Finding the pressure at which P (Pm-3m) reaches a wanted Fermi velocity

This search targets a Fermi velocity of 18.86 ×10⁵ m/s (within 0.02 ×10⁵ m/s) for P (Pm-3m), varying the pressure. All runs use HSE06+D3(BJ) in VASP. Runs can be performed at 0, 2.5, 5 and 10 GPa, but not at any intermediate setting.

A first run at 10 GPa gives 19.20 ×10⁵ m/s. A value that is too high at an end setting leaves only one direction open. Moving that way, we try 5 GPa next and find 19.05 ×10⁵ m/s.

A linear estimate from the last two results points to about -1.3 GPa, so we run at 0 GPa and obtain 18.85 ×10⁵ m/s. This is within the tolerance, so the search ends here after three runs.